Using PBE+D3(BJ) in VASP, we look for the pressure that brings the volume per atom of Ga2B2PN3 (Pmm2) to 10.32 Å³, within 0.04 Å³. We restrict the search to 0, 2, 4, 6 and 8 GPa, since these are the only settings at which a run is possible.

A first calculation at 4 GPa gives 10.51 Å³.

The last value is too high, and pressure lowers the volume per atom. So we step to 6 GPa, where the calculation returns 10.33 Å³. That value lies close enough to the target, 10.32 Å³, and we stop after two runs.